**Picking one of the crystals that contain lanthanum by its effective electron mass**

Our task is to find a crystal. It should have an effective electron mass of 0.496 mₑ, within 0.020 mₑ. The candidates are 12 crystals that contain lanthanum, and we calculate them one by one with PBE in Quantum ESPRESSO.

The next table shows one known value per candidate. It is the band gap, taken from earlier calculations.

| candidate | structure | band gap (eV) |
|---|---|---|
| RbSrLaMoO6 | F-43m | 1.917 |
| LaTeCl | Pnma | 0.869 |
| LaSc2AlO6 | R3 | 4.214 |
| LaLu2YO6 | P4/mmm | 2.078 |
| LaAlO3 | I4/mcm | 3.562 |
| LaY2ScO6 | R3 | 4.332 |
| La2Zr2O7 | Fd-3m | 4.000 |
| La3ScO6 | Cm | 3.088 |
| LaYZr2O7 | Imma | 3.438 |
| LaSc2BiO6 | R32 | 1.866 |
| LaScO3 | P3m1 | 3.493 |
| LaScGa2O6 | P4/mmm | 1.846 |

We can use earlier results for crystals that contain lanthanum. In these, a larger band gap usually comes with a larger effective electron mass. So the band gap helps us choose.

First we calculate LaScO3. The result is 1.042 mₑ. The target is lower than this. We move to a crystal with a smaller band gap. That is LaTeCl, at 0.869 eV. The result is 0.509 mₑ. That is a match. The crystal meets the target of 0.496 mₑ, and the search ends after two runs.